Selecting from crystals of space group I4mm that contain nickel by elastic constant C12

Among 8 crystals of space group I4mm that contain nickel, I searched for one whose elastic constant C12 is 58.52 GPa to within 3.00 GPa. Each candidate was calculated separately with EAM in LAMMPS. For each candidate, the volume per atom from earlier calculations is as follows.

```
candidate  volume per atom (Å³)
CoNi2Pd2                  12.73
Fe2Co2Ni                  11.34
Fe2Co2Ni3                 11.17
CoNiCu                    11.27
Fe2CoNi2                  11.23
CoNiPd                    12.47
CoNiPt                    12.02
FeNi3Pt                   11.56
```

Earlier results for crystals of space group I4mm that contain nickel show that those with a larger volume per atom mostly have a higher elastic constant C12. I use this to guide the choice.

1. My first calculation was for Fe2Co2Ni. It gave 153.95 GPa.
2. Since the value exceeds the target, I took Fe2CoNi2, whose volume per atom is smaller at 11.23 Å³. The result was 56.73 GPa.

That matches the target of 58.52 GPa within the tolerance, so this is the crystal I was after.